Calculations with PBE in VASP 6.6.1 are used to find the biaxial strain in the (010) plane at which La2SO6 (C2/c) has a density of 5.375 g/cm³, to within 0.008 g/cm³. Calculations are available for -0.8, 0, +0.8 and +1.6 % only.

A first run at 0 % gives 5.349 g/cm³.

So far the value is too low. -0.8 % is tried next, since stretching a crystal usually lowers its density. It gives 5.391 g/cm³.

The results for the neighbouring settings -0.8 % and 0 % bracket the target of 5.375 g/cm³, and no setting in between is available. Neither is within the tolerance. -0.8 % is closest, with 5.391 g/cm³. By linear interpolation the target corresponds to about -0.50 %.